This search covers 13 crystals that contain aluminium. The target is a degree of spin polarisation near the Fermi level of 29.84 %, within 3.00 %. We run PBE in Quantum ESPRESSO for one candidate at a time. The crystal structures were relaxed beforehand with another method, PBEsol.

For every candidate, the mean atomic mass is known in advance. Here it is.

```json
[
  {"candidate": "AlFeCo2", "structure": "Heusler", "mean atomic mass (u)": 50.17},
  {"candidate": "MnAl2RePb2", "structure": "P-4m2", "mean atomic mass (u)": 118.25},
  {"candidate": "TiAlCoIr", "structure": "Pmmm", "mean atomic mass (u)": 81.50},
  {"candidate": "AlFe4Pd2Bi", "structure": "R3m", "mean atomic mass (u)": 84.02},
  {"candidate": "AlFe3C", "structure": "Pm-3m", "mean atomic mass (u)": 41.31},
  {"candidate": "ScTiAl2O6", "structure": "P-3m1", "mean atomic mass (u)": 24.28},
  {"candidate": "MnAl", "structure": "CsCl type", "mean atomic mass (u)": 40.96},
  {"candidate": "TiAl3O6", "structure": "R3", "mean atomic mass (u)": 22.48},
  {"candidate": "Al3Co2", "structure": "R-3m", "mean atomic mass (u)": 39.76},
  {"candidate": "La2AlRuO6", "structure": "I4/m", "mean atomic mass (u)": 50.19},
  {"candidate": "TiAlCoRh", "structure": "Pmmm", "mean atomic mass (u)": 59.17},
  {"candidate": "Mn4AlPd2Bi", "structure": "Cm", "mean atomic mass (u)": 83.57},
  {"candidate": "MnAl2ReSn2", "structure": "P-4m2", "mean atomic mass (u)": 88.76}
]
```

Which candidate comes next? For crystals that contain aluminium, earlier results help. A higher mean atomic mass there mostly means a lower degree of spin polarisation near the Fermi level.

The search begins with La2AlRuO6, which gives 89.48 %.

Too high. We move to a higher mean atomic mass and choose MnAl2RePb2, whose mean atomic mass is 118.25 u. The result is 32.51 %.

So this crystal is the one we wanted. We stop.